Target: a mean nearest-neighbour distance of 1.6581 Å, within 0.0300 Å. Candidates: 14 crystals of space group R3m. Method: r2SCAN in VASP, one candidate per run. The table below gives the mean atomic mass for each candidate.

| candidate | mean atomic mass (u) |
|---|---|
| GaAgTe2 | 108.20 |
| YSc2Al2N5 | 30.28 |
| YNbCS | 56.47 |
| HfNb4C2N3 | 61.62 |
| CsYBr2Cl2 | 75.42 |
| GaAuNCl | 79.04 |
| Si2GeC | 35.20 |
| AlGaIn2As4 | 78.25 |
| Ti3Nb2V2N7 | 37.81 |
| AlBN2 | 16.45 |
| NbSi3Ge3C | 50.88 |
| CsKICl | 83.59 |
| Al3In2As3P2 | 59.73 |
| AgAsSe2 | 85.18 |

Earlier results for crystals of space group R3m show that those with a higher mean atomic mass mostly have a larger mean nearest-neighbour distance. This guides the choice of candidates. Starting with YNbCS, the result is 2.3902 Å. Too high. Moving to a lower mean atomic mass, the next run is AlBN2 (mean atomic mass 16.45 u), with a result of 1.6430 Å. This crystal is the one sought, and the search ends.